Finding the strain along [100] under uniaxial stress at which TaNbN2 (C2) reaches a chosen band gap

The aim here is to find the strain along [100] under uniaxial stress at which the band gap of TaNbN2 (C2) reaches 0.391 eV, within 0.009 eV. This is done with calculations using PBE in FLEUR. No settings other than -3.6, -2.4, -1.2 and 0 % can be used in the calculations.

The search starts at 0 %, where the result is 0.493 eV. Since the first result was too high and it came from the setting at the very end of the range, the search had to move in the only direction left. This led to -2.4 %, which gave 0.395 eV. The result is within the tolerance, so the search is complete after two runs.